For NbW3Se8 (Pmm2), the question is which strain along [100] under uniaxial stress brings the mean nearest-neighbour distance to 2.532 Å, within 0.001 Å. This is answered by calculations with PBE+D3(BJ) in VASP 6.6.1. Runs are limited to -3, -2, -1 and 0 %, and no intermediate settings are available.

The initial calculation at 0 % yields 2.542 Å. Physically, stretching a crystal usually moves its atoms apart. As the value so far is too high, the next run was made with -2 %, which yields 2.536 Å. From the last two runs, a linear estimate puts the target at roughly -3.3 %. The run at -3 %, the nearest available setting, gives 2.533 Å. This agrees with the target of 2.532 Å within the tolerance, and the search ends after three runs.